For MnTe (NiAs type), we search for the shear strain between [11-20] and [0001] that gives a mean nearest-neighbour distance of 2.747 Å, within 0.005 Å, using PBEsol as implemented in VASP. We compute this quantity only at 0, +2.25, +4.5 and +6.75 %.

We start at 0 % and obtain 2.781 Å. The search starts at one end of the range, where the value turns out too high. The remaining settings all lie on one side, and the run with +4.5 % returns 2.733 Å. The straight line through the two most recent points crosses the target at roughly +3.2 %. Running at +2.25 %, as close as the settings allow, gives 2.757 Å. No setting meets the tolerance. The target of 2.747 Å lies between the results for the neighbouring settings +2.25 % and +4.5 %, but neither falls close enough. The closest is +2.25 %, with 2.757 Å, and a straight line between the two results reaches the target at about +3.2 %.

The following table collects every run in the order we carried it out.

| strain (%) | mean nearest-neighbour distance (Å) |
|---|---|
| 0 | 2.781 |
| 4.5 | 2.733 |
| 2.25 | 2.757 |